### The minimum direct gap across crystals with the wurtzite structure and the choice of a candidate

In this protocol the minimum direct gap of 12 crystals with the wurtzite structure is calculated one crystal after the other with rev-vdW-DF2 in CP2K until one of them reaches 0.87 eV within 0.10 eV.

Values of the mean nearest-neighbour distance from earlier calculations are available for all candidates and are listed below.

| candidate | mean nearest-neighbour distance (Å) |
|---|---|
| SnC | 2.21 |
| ZnS | 2.35 |
| SiC | 1.89 |
| BP | 1.96 |
| AlAs | 2.48 |
| SiSn | 2.63 |
| CdTe | 2.86 |
| AlP | 2.38 |
| SiGe | 2.42 |
| ZnTe | 2.68 |
| CdS | 2.56 |
| LiCl | 2.37 |

Since earlier results for crystals with the wurtzite structure show a smaller minimum direct gap mostly accompanying a larger mean nearest-neighbour distance, this relation serves as a guide in the search. As the first candidate we take ZnS. Its minimum direct gap comes out at 1.93 eV. The result is above the target, so we continue with AlAs, a candidate with a larger mean nearest-neighbour distance (2.48 Å), and obtain 1.73 eV. This is too high, so the next candidate should have a larger mean nearest-neighbour distance. We choose SiSn, whose mean nearest-neighbour distance is 2.63 Å, and obtain 0.19 eV. The straight line through the last two results hits the target near 2.56 Å in mean nearest-neighbour distance. Of the crystals left, CdS is nearest, with 2.56 Å. It comes out at 0.93 eV. With this value inside the tolerance, the crystal sought has been found, and the search ends after four runs.